Our task is to find the biaxial strain in the (0001) plane at which In2AsP (P3m1) has a maximum zone-centre phonon frequency without LO shift of 315.3 cm⁻¹, within 0.6 cm⁻¹. Calculations with PET-OMat-S+D3(BJ), run in UPET, will answer it. The choice is restricted to 0, +1, +2 and +3 %, since these are the only settings at which a run can be made.

Our first calculation is made at 0 %. It gives 319.6 cm⁻¹.

Starting at an end of the range gave a value that was too high. That leaves a single direction to search in, and the next choice is +1 %. It yields 315.1 cm⁻¹.

That is close enough to the target of 315.3 cm⁻¹, so we stop.

For exactly 315.3 cm⁻¹, interpolation between the runs suggests a setting of about +0.96 %.